Search among crystals of two elements for a prescribed minimum direct gap

The search concerns which of 8 crystals of two elements has a minimum direct gap of 3.37 eV to within 0.08 eV. Candidates are evaluated one by one using PBEsol+D3(BJ) in Quantum ESPRESSO 7.5. Structural relaxation was performed separately, using r2SCAN+D3(BJ), before the properties were computed. The candidates are listed below together with their known mean atomic masses.

| candidate | structure | mean atomic mass (u) |
|---|---|---|
| BaO | P4/nmm | 76.66 |
| CuI | P4/nmm | 95.22 |
| CuI | P3m1 | 95.22 |
| HgF | I4/mmm | 109.79 |
| SrO | P4/nmm | 51.81 |
| HgI2 | P4_2/nmc | 151.46 |
| PbO | P4/nmm | 111.60 |
| CdCl2 | R-3m | 61.10 |

In previous results for crystals of two elements, the mean atomic mass and the minimum direct gap tend to move in opposite directions, so a higher mean atomic mass is taken to indicate a smaller minimum direct gap when candidates are selected.

The search begins with CuI (P3m1), for which a minimum direct gap of 1.53 eV is calculated. The result lies below the target, and the next candidate is therefore SrO, whose mean atomic mass is lower at 51.81 u. A value of 3.41 eV is obtained. This crystal is therefore the one sought, and the search was ended after two runs.